### Finding the pressure that gives GaP (wurtzite) a chosen volume per atom

Our goal: tune the pressure until the volume per atom of GaP (wurtzite) comes to 20.319 Å³, to within 0.020 Å³. Each run is a WC calculation done in SIESTA 5.4.2. The list of possible settings is short: 0, 0.5, 1, 1.5 and 2 GPa. Nothing outside that list can be run.

The first run is at 0.5 GPa, and it gives 20.387 Å³.

The value so far is too high. We know that pressure lowers the volume per atom, so the next setting should be on the side this points to. That is 1.5 GPa, and it gives 20.148 Å³.

The linear estimate from the last two runs is about 0.78 GPa. We take 1 GPa, the nearest setting we have, which gives 20.267 Å³.

There is no setting left to try. Between 0.5 GPa and 1 GPa, which are neighbours, the result passes 20.319 Å³, but both runs fall outside the tolerance. We report 1 GPa as the closest, with 20.267 Å³, and note that a straight line between the two results gives about 0.78 GPa.